Screening crystals that contain cadmium for a given transverse speed of sound

The search covers 10 crystals that contain cadmium, with the goal of a transverse speed of sound of 1.50 km/s to within 0.05 km/s. Candidates are calculated one by one with MACE-MPA-0 as implemented in MACE.

From earlier calculations, the mean nearest-neighbour distance is known for every candidate. The values are shown below.

| candidate | structure | mean nearest-neighbour distance (Å) |
|---|---|---|
| Mg2ZnCdO4 | P4mm | 2.0915 |
| CdFeCo2 | P4/mmm | 2.5290 |
| AlCd2Pd | Pm | 2.6864 |
| Zn6CdO7 | Imm2 | 2.0191 |
| Zn2Be3CdTe3Se3 | P31m | 2.3907 |
| Al2Cd3HgPd2 | Pm | 2.6902 |
| Be2Cd4Se3S3 | P3m1 | 2.4032 |
| Mg2ZnCdO4 | Amm2 | 2.0068 |
| MgZn2CdO4 | P1 | 2.0019 |
| Mg3Cd4O7 | R3m | 2.0941 |

Among crystals that contain cadmium, a larger mean nearest-neighbour distance has mostly gone with a lower transverse speed of sound in earlier results, and the search makes use of this.

1. Starting with AlCd2Pd, the search obtains a transverse speed of sound of 1.63 km/s.
2. Since the result is above the target, a crystal with a larger mean nearest-neighbour distance is chosen next. This is Al2Cd3HgPd2, whose mean nearest-neighbour distance is 2.6902 Å, and its result is 1.48 km/s.

This is close enough to the target of 1.50 km/s, and the search among the crystals ends here.